The question is which of 10 crystals that contain germanium has an elastic constant C11 of 112.6 GPa, within 6.0 GPa. The elastic constant C11 is calculated with LDA in SIESTA, one candidate at a time.

For each candidate, the formation energy is known from earlier work. The table lists them.

| candidate | formation energy (eV/atom) |
|---|---|
| GeTeSe (P3m1) | −0.05 |
| ScGe4Sn3 (Pm-3m) | −0.01 |
| TaGe (zinc blende) | 1.13 |
| SrGeO3 (cubic perovskite) | −2.66 |
| TaNbGe2 (P4/mmm) | −0.04 |
| CdGeN2 (R-3m) | 0.45 |
| VGe2Sb (R3m) | 0.20 |
| GeSnSe2S2 (P3m1) | −0.37 |
| SrGeS3 (cubic perovskite) | −1.02 |
| Ge2SeS (R-3m) | −0.35 |

For crystals that contain germanium, previous results suggest that the formation energy and the elastic constant C11 tend to move in opposite directions. So a candidate with a higher formation energy is likely to have a lower elastic constant C11.

The first candidate is GeSnSe2S2, and its elastic constant C11 comes out at 124.5 GPa. Too high. A higher formation energy should help, so Ge2SeS is next, with a formation energy of −0.35 eV/atom, and it gives 139.6 GPa. Contrary to the rule of thumb, Ge2SeS ends up further from the target, so other things besides the formation energy matter. To bring the value down, the next candidate needs a higher formation energy. That is TaNbGe2, with −0.04 eV/atom, which gives 253.7 GPa. The result for TaNbGe2 moved away from the target. The formation energy is a guide here, not the whole story. We are above the target, so I chose TaGe, which has a higher formation energy (1.13 eV/atom). The calculation gives 116.7 GPa. So this crystal is the one, found after four runs.